## Searching among crystals that contain aluminium for a given formation energy

Which of 11 crystals that contain aluminium reaches a formation energy of -0.587 eV/atom, within 0.100 eV/atom? To answer this, the formation energy is calculated with PBE+U in VASP 6.6.1, one candidate after another.

The table below gives the volume per atom of the candidates, taken from earlier calculations.

| candidate | volume per atom (Å³) |
|---|---|
| AlCoAgF6 (P321) | 12.8 |
| Gd3Al10Ga2 (Imm2) | 20.3 |
| Eu3Al2Co6 (Im-3m) | 17.1 |
| Na2AlNiF7 (Imma) | 12.3 |
| AlNiCuF6 (P321) | 11.5 |
| Gd2Al5Ga (Cmcm) | 20.6 |
| VAlW2O8 (P2/c) | 10.9 |
| Li2Mn2Al2O7 (P-31c) | 13.6 |
| SrGd2AlP3 (Cmce) | 23.7 |
| SrAl2Ni2O6 (I4/mcm) | 14.3 |
| GdAl3Ru (Pm-3m) | 18.1 |

For crystals that contain aluminium, earlier results indicate that a larger volume per atom mostly comes with a higher formation energy. This relation is used to direct the search.

The first crystal calculated is Gd3Al10Ga2, which gives -0.247 eV/atom. With the value too high, the next choice is GdAl3Ru, which has a smaller volume per atom of 18.1 Å³ and gives -0.549 eV/atom. This crystal is therefore the one that was sought, and the search ends here.